### Exercise: tuning the band gap of Li2TaNbO6 (R3) through the biaxial strain in the (0001) plane

Our target is a band gap of 3.536 eV for Li2TaNbO6 (R3), with a tolerance of 0.004 eV. The quantity to vary is the biaxial strain in the (0001) plane. Calculations are done with PBE in VASP 6.6.1. Runs are possible only at the settings -2, -1, 0, +1 and +2 %.

Step 1: run at 0 %. The value is 3.509 eV. The result is below the target. To learn which way the value moves, we run at -1 %. This gives 3.529 eV. We are closer, but still short of the target. We push on to -2 % and get 3.547 eV. The results for -2 % and -1 % lie on either side of 3.536 eV. These two settings are neighbours. Neither is within the tolerance. We therefore keep -1 %, whose result is 3.529 eV. The target would be reached at about -1.4 % on a straight line between them.